Target: volume per atom of Mg2Zn3O5 (Cm) equal to 12.247 Å³ (tolerance 0.007 Å³). Varied: biaxial strain in the (001) plane. Method: PBE, VASP. Runs exist for -1.5, -1, -0.5 and 0 % only. Other settings are not covered.

A first calculation at 0 % gives 12.297 Å³. The current value is too high. Since stretching a crystal usually gives it more volume, the next setting is -0.5 %, which gives 12.249 Å³. That lies within the tolerance, so no further runs are made.